**Search among crystals of space group I4_1md for a target band gap**

The band gap of 10 crystals of space group I4_1md is calculated one candidate at a time, with mBJ in VASP 6.6.1, until one reaches 5.45 eV within 0.20 eV. The structures used here were relaxed with PBEsol in advance.

The mean atomic mass of each candidate is already known:

```
candidate  mean atomic mass (u)
TaCrO4                     49.5
HfSiO4                     45.1
TaAlO4                     45.3
SnSiO4                     35.1
SiGeO4                     27.5
NbP                        61.9
TaRhO4                     58.0
MgZnF4                     27.6
TaAs                      127.9
ZrHfO4                     55.6
```

Among crystals of space group I4_1md, those with a higher mean atomic mass have mostly had a smaller band gap in earlier results, and the search uses this. The search starts with MgZnF4, which gives 7.74 eV. The value lies above the target, so ZrHfO4 is chosen for its higher mean atomic mass, 55.6 u. It yields 5.36 eV. This is within the tolerance, and the search stops at this crystal after two runs.